# Picking a crystal with a given formation energy from crystals that contain vanadium

Which of these 17 crystals that contain vanadium reaches a formation energy of −2.594 eV/atom (within 0.100 eV/atom)? We check one candidate after another with PBEsol calculations in VASP 6.6.1.

We start from the mean nearest-neighbour distance of the candidates, which earlier calculations have already provided.

```
candidate	structure	mean nearest-neighbour distance (Å)
V2WP3	P-62c	2.387
V2CuSe4	spinel	2.377
V2CoAu	P4/mmm	2.351
VInAs	C2	2.566
TaVIr2O8	Cmm2	1.927
Ta3VO10	Amm2	1.823
VSi2	P6_422	2.471
Ti2TaNbV2N6	C2	2.069
Hf3V2N5	R-3m	2.151
Ti3V2CN4	R3m	2.071
Ti2VSi	P4/mmm	2.658
TiVMnFe	P4mm	2.470
TiV3O8	Pmmm	1.914
V4Au5	I4/mmm	2.615
Cs4VGaCl12	R-3m	2.562
VAu	P4/nmm	2.640
Ta2VMoC2	P3m1	2.112
```

To choose among the candidates, we lean on earlier results for crystals that contain vanadium. In those, a larger mean nearest-neighbour distance mostly came with a higher formation energy.

Our first calculation is for VSi2. The result is −0.594 eV/atom. That is too high. The next candidate, Ta3VO10, has a smaller mean nearest-neighbour distance (1.823 Å) and gives −2.668 eV/atom. So this crystal matches within the tolerance, and the search stops here.